This search looks for the strain along [111] under uniaxial stress at which the band gap of AlP (zinc blende) comes to 2.266 eV, within 0.006 eV, using HSE06 in Quantum ESPRESSO 7.5. Before these calculations, we relax all crystal structures with r2SCAN. The available runs cover 0, +1.2, +2.4 and +3.6 % and no other settings.

We start at 0 % and obtain 2.344 eV. An extreme setting gives the first value, and that value is too high. The search therefore continues on the one remaining side with +2.4 %, which returns 2.268 eV. The target of 2.266 eV is met within the tolerance, so no further run is needed.